Which of 11 films that contain selenium has an ionisation energy of 5.08 eV, within 0.07 eV? I calculate the ionisation energy with PBE0@PBE in GPAW, one candidate at a time. The geometries come from a prior relaxation carried out with r2SCAN. The band gap of each candidate is known from earlier calculations and is listed below.

\begin{tabular}{lrrr}
\hline
candidate & crystal structure & film & band gap (eV) \\
\hline
CaSe(110) & rock salt & 10.4 Å & 3.52 \\
Zn2BeSeS2(010) & Imm2 & 22.2 Å & 4.43 \\
GeSnSeS(11-20) & R3m & 6.0 Å & 1.91 \\
NaInSe2(11-20) & R-3m & 4.0 Å & 3.72 \\
Zn2CdSe3(11-20) & P3m1 & 8.2 Å & 3.28 \\
Lu2Se3(010) & Immm & 5.5 Å & 3.58 \\
PbSe(001) & rock salt & 15.4 Å & 1.71 \\
Ga2SeS(100) & Pmn2\_1 & 9.3 Å & 2.52 \\
Pb3Se2S(010) & Immm & 6.0 Å & 2.68 \\
MgCdSeS(11-20) & P3m1 & 10.4 Å & 3.54 \\
Rb2Se(110) & antifluorite & 17.2 Å & 3.10 \\
\hline
\end{tabular}

Earlier results for films that contain selenium show that those with a larger band gap mostly have a higher ionisation energy. I use this to choose the next candidate. I start with NaInSe2(11-20), which gives 6.53 eV. The result is above the target. Next is Ga2SeS(100), with a smaller band gap of 2.52 eV, which gives 6.00 eV. Above the target. A crystal with a smaller band gap comes next, PbSe(001) with 1.71 eV, giving 5.05 eV. With this crystal the search is complete after three runs.